**Search among crystals that contain aluminium for a given effective electron mass**

The 12 candidates are crystals that contain aluminium, and the aim is an effective electron mass of 0.560 mₑ within 0.030 mₑ. Calculations use PBEsol in VASP, one candidate per run. Earlier calculations give the following values of minimum direct gap for the candidates.

```
candidate	structure	minimum direct gap (eV)
ScAlB2N4	Pm	2.38
GaAl3N4	P3m1	3.29
Al2Cu2Te3S	C2	1.00
YAl3O6	R-3	4.99
AlAg2BSe4	I-4	1.28
ScAlO3	P3m1	3.51
Al2CuAuSe4	I-4	0.54
La3YAl4O12	Im-3m	3.32
Y2ScAlO6	R-3	4.37
Al2GeSnO6	R3	1.91
Y4AlInN6	P3m1	1.44
La2AlGaO6	P4/mmm	3.53
```

Among crystals that contain aluminium, a larger minimum direct gap has mostly gone with a larger effective electron mass in earlier results. The choice is guided by this. For Y2ScAlO6, taken first, the effective electron mass is 0.833 mₑ. Too high. Next comes GaAl3N4, whose minimum direct gap is smaller (3.29 eV). Result: 0.273 mₑ. A linear estimate from the last two results places the target near a minimum direct gap of 3.84 eV. The closest remaining candidate, La2AlGaO6 at 3.53 eV, gives 0.539 mₑ. The crystal sought has been found.